### Setting the mean nearest-neighbour distance of TaVO5 (Pmn2_1) by adjusting the biaxial strain in the (100) plane

The mean nearest-neighbour distance of TaVO5 (Pmn2_1) should come to 1.7825 Å, within 0.0007 Å. Runs with PBE in the unnamed code search for the biaxial strain in the (100) plane that gives it. Calculations can be done at -3, -1.5, 0, +1.5 and +3 % and at no other settings.

The search starts at -1.5 %, which gives 1.7915 Å.

The result is too high. To find the direction, a second run is made at +1.5 %, which gives 1.7841 Å.

Moving further in the same direction, to +3 %, gives 1.7805 Å.

The results for +1.5 % and +3 % lie on either side of the target 1.7825 Å, but neither is within tolerance. The closest is +1.5 % at 1.7841 Å. A straight line between the two results reaches the target at about +2.2 %.